# Selection among crystals that contain copper by Debye temperature

A crystal with a Debye temperature of 192 K within 10 K is sought among 11 crystals that contain copper. The calculations, performed one candidate at a time, employ PET-MAD-S 1.6 in UPET 0.3.1. The table below lists the previously known mean atomic mass of each candidate.

```
candidate	structure	mean atomic mass (u)
Al2CuRh	C2/m	55.1
Cu4SiGeTe6	Cm	93.4
Nb4Cu3	P6/mmm	80.3
Al3CuRu2	P4/mmm	57.8
Ti3Cu	Pm-3n	51.8
Hf2AlCu	Heusler	111.9
ScCuSeS	Pmm2	54.9
NaCuICl	P4/mmm	62.2
CuGeAsS	R3m	60.8
CdCu2SiTe4	Aem2	97.2
CuAg2AsSe4	Ama2	83.8
```

As earlier results for crystals that contain copper show, candidates whose mean atomic mass is higher usually have a Debye temperature that is lower. The search is steered by this trend. The initial candidate, ScCuSeS, returns a Debye temperature of 212 K. With the result too high, Al3CuRu2 is selected for its higher mean atomic mass (57.8 u). Its calculated value is 523 K. The result for Al3CuRu2 moved away from the target, contrary to the rule of thumb, indicating that the mean atomic mass is not the only factor. The search continues. With the result too high, Hf2AlCu is selected for its higher mean atomic mass (111.9 u). Its calculated value is 191 K. This crystal is therefore the one sought, and the search ends after three runs.